The minimum direct gap should be 1.052 eV, within 0.100 eV. Candidates: 8 crystals of space group Imm2, calculated in turn with PBEsol+D3 in GPAW 26.7.0. Structures were relaxed beforehand with PBEsol. The mean atomic mass is already known for every candidate:

| candidate | mean atomic mass (u) |
|---|---|
| Al3SbAs2 | 58.76 |
| BaSi6N8 | 27.86 |
| CaSi6N8 | 21.38 |
| MgZnHgTe3 | 112.18 |
| AlGaInAs3 | 72.72 |
| Al3Sb2P | 59.24 |
| Ga5As3P2 | 63.53 |
| SrSi6N8 | 24.55 |

For crystals of space group Imm2, earlier results link mean atomic mass and minimum direct gap: where the mean atomic mass is higher, the minimum direct gap is mostly smaller. This sets the order of the search. AlGaInAs3 is calculated first and gives 0.476 eV. Too low, so a crystal with a lower mean atomic mass is next: Al3Sb2P (mean atomic mass 59.24 u). It gives 0.788 eV. Below target. Next is BaSi6N8, with a lower mean atomic mass of 27.86 u: 3.594 eV. From the last two results on a straight line, the target lies at about 56.29 u in mean atomic mass. The run on Al3SbAs2 (58.76 u) gives 0.988 eV. That is within the tolerance around the target of 1.052 eV, so this crystal is the answer. The search took four runs.